**Finding the right pressure for the mean nearest-neighbour distance of W6Mo (C2/m)**

Our aim was to tune the pressure until the mean nearest-neighbour distance of W6Mo (C2/m) came within 0.002 Å of 2.701 Å. All runs were done in SIESTA with WC. Only the settings 0, 3, 6 and 12 GPa were possible for the runs.

The run at 0 GPa comes out at 2.733 Å. Our current value is too high. From physics we expect that pressure usually brings the atoms closer together. Following that, we chose 6 GPa, and it gave 2.717 Å. The linear estimate from the last two runs is about 12.0 GPa. We used 12 GPa, the nearest available setting, which gives 2.701 Å. That is within the tolerance, so the search stops here.